The question to be answered is at which share of Ta replaced by V the volume per atom of TaN (WC type) reaches 8.31 Å³, within 0.10 Å³. It is answered by calculations with HSE06 in the unnamed code. It is assumed that runs are possible at 0, 33.3, 66.7 and 100 % and at no other settings.

First, the calculation is carried out at 33.3 %. The result is 9.97 Å³. A value above the target is obtained, and a second point is needed to see the trend. At 0 %, the result is 10.67 Å³. The last step went the wrong way, so the setting is moved to the other side, to 66.7 %. This gives 9.17 Å³. The last step went in the right direction but not far enough, so the setting is moved further, to 100 %. This gives 8.28 Å³. This is within the tolerance, and the search is ended.